The minimum direct gap of PbSe (rock salt) as a function of biaxial strain in the (110) plane

To pin down the biaxial strain in the (110) plane at which PbSe (rock salt) had a minimum direct gap of 0.808 eV, within 0.009 eV, a series of HSE06 runs was made in the unnamed code. Only a fixed set of settings was available for the simulations: -2.4, -1.2, 0, +1.2 and +2.4 %.

The initial run was made at 0 % and gave 0.788 eV. Since the result fell short and a single run said nothing about the direction, -2.4 % was tried next. It gave 0.611 eV. That step went the wrong way, so the next run was at +2.4 %, on the other side. It gave 0.856 eV. A linear estimate from the last two runs put the target near +1.5 %, so the run was made at +1.2 %, the closest setting available. It gave 0.833 eV. No setting hit the mark. The neighbours 0 % and +1.2 % bracketed 0.808 eV, yet both missed by more than the tolerance allowed. Of the two, 0 % came closest, with 0.788 eV, and a straight line through both results crossed the target near +0.5 %.